# A crystal with the wanted band gap among crystals that contain silver

The task here is to pick out, from 11 crystals that contain silver, one with a band gap of 1.12 eV to within 0.08 eV. The band gap is calculated one crystal after another, using r2SCAN+D3(BJ) in the unnamed code. Here is the formation energy for each candidate, taken from earlier calculations.

| candidate | structure | formation energy (eV/atom) |
|---|---|---|
| AlAgO2 | P3m1 | −2.1487 |
| AlAgO2 | R-3m | −2.2077 |
| AgHgAsS3 | Cc | −0.2565 |
| LiIn2AgTe4 | I-4 | −0.5491 |
| LiIn2AgS4 | I-4 | −0.9113 |
| GaAgSeS | P-6m2 | −0.1694 |
| GaAgO2 | R-3m | −1.4446 |
| Na2Al3AgO6 | C2/c | −2.5730 |
| GaAgSe2 | I-42d | −0.5211 |
| AgWO3 | cubic perovskite | −1.6155 |
| Cu2AgRh | Heusler | 0.1262 |

For crystals that contain silver, previous results show the band gap is mostly smaller where the formation energy is higher. We use this to pick the next candidate. Candidate 1 is AlAgO2 (P3m1), with a band gap of 1.76 eV. Too high. Going to a higher formation energy, I picked GaAgO2 (−1.4446 eV/atom), which gives 1.13 eV. This result fits, so this crystal is the answer and the search ends.